## Which biaxial strain in the (100) plane gives YScInN3 (I4mm) the wanted minimum direct gap

I looked for the biaxial strain in the (100) plane at which the minimum direct gap of YScInN3 (I4mm) comes to 0.344 eV, within 0.010 eV, using PBEsol in SIESTA. Runs are possible only at -3, -2, -1 and 0 %.

I started at -1 %, which gives 0.493 eV. The value is too high. With only one run the direction is unknown, so I tried -3 %, which gives 0.350 eV. That is close enough to 0.344 eV, so no further runs are needed.